Finding the pressure that gives AlAs (zinc blende) a chosen mean nearest-neighbour distance

Here the pressure serves as the setting to be tuned. The goal is a mean nearest-neighbour distance of 2.404 Å for AlAs (zinc blende), within 0.001 Å, as calculated with GFN1-xTB in tblite. The calculations are available only at the following settings: 0, 0.5, 1, 1.5 and 2 GPa.

At 0 GPa, the result is 2.415 Å. The last result was too high. The correction follows from the fact that pressure usually brings the atoms closer together. The next run was made at 1 GPa. This gave 2.404 Å. This value is within the tolerance. The search ends after two runs.